Which of the crystals that contain scandium has the wanted maximum zone-centre phonon frequency without LO shift?

Which of 10 crystals that contain scandium has a maximum zone-centre phonon frequency without LO shift of 702 cm⁻¹, to within 8 cm⁻¹? We calculate the maximum zone-centre phonon frequency without LO shift for one candidate at a time, using PBE in Quantum ESPRESSO.

The mean atomic mass is already known for every candidate and is listed in the table below.

```
candidate,structure,mean atomic mass (u)
ScAl3N4,P-43m,22.74
ScSbO4,Cmmm,38.45
Sc2BeP2Se,P-6m2,39.97
Sc4AlN5,C2/m,27.68
ScInN2,C2/m,46.95
YScAlN3,P3m1,33.81
ScGaN2,P4/mmm,35.67
Y2ScInN4,C2/m,49.20
YSc2InN4,I4/mmm,43.71
RbScCdN2,P-4m2,54.17
```

For crystals that contain scandium, earlier results indicate that mean atomic mass and maximum zone-centre phonon frequency without LO shift mostly run against each other. A higher mean atomic mass tends to mean a smaller value of maximum zone-centre phonon frequency without LO shift, and we let this steer the search.

1. We start with ScGaN2, for which the calculation gives 521 cm⁻¹.
2. We are below the target and therefore move to a lower mean atomic mass. For ScAl3N4, at 22.74 u, we find 697 cm⁻¹.

The result meets the condition, so this is the crystal sought, found after two runs.